At which strain along [010] under uniaxial stress does the volume per atom of AlGa6InP8 (Pm) come to 21.304 Å³, within 0.020 Å³? Calculations with PBE, performed in VASP 6.6.1, are used to answer this. Only the following settings can be evaluated: -1.6, -0.8, 0, +0.8 and +1.6 %.

The search begins at +0.8 %, which gives 21.598 Å³. The value so far is too high. Since stretching a crystal usually gives it more volume, the next run uses -0.8 %, which gives 21.409 Å³. The linear estimate based on the last two runs is approximately -1.69 %. The closest setting that can be used is -1.6 %, and it yields 21.313 Å³. This is within the tolerance of the target, and the search ends.